Finding the strain along [1-100] under uniaxial stress that gives KYS2 (R-3m) a target volume per atom

Task: find the strain along [1-100] under uniaxial stress at which the volume per atom of KYS2 (R-3m) reaches 26.19 Å³, within 0.04 Å³. Each run calculates the volume per atom with MACE-MPA-0 in MACE. Calculations can be run at -1.5, 0, +1.5 and +3 % and at no other settings.

Starting at 0 %, the result is 26.31 Å³.

The current value is too high. Since stretching a crystal usually gives it more volume, the next run uses −1.5 %, which gives 26.11 Å³. No setting meets the tolerance. −1.5 % and 0 % are neighbours whose results bracket 26.19 Å³, and the closer of the two is −1.5 % at 26.11 Å³. Linear interpolation places the target near −0.9 %.